Lattice parameter c of SiO2 (Cc) as a function of pressure

Goal: the pressure where SiO2 (Cc)'s lattice parameter c comes to 7.78 Å, within 0.03 Å. Calculations are done with Vashishta in LAMMPS. Runs are possible only at 0, 3, 6 and 9 GPa.

The first run is at 0 GPa. It gives 8.06 Å.

The result is too high. Recall that pressure usually shortens the lattice parameters. We therefore try 6 GPa and get 7.58 Å.

Draw a straight line through the last two results. It meets the target near 3.5 GPa. So the next run is at 3 GPa, which gives 7.78 Å.

The value lies within the tolerance, so we stop.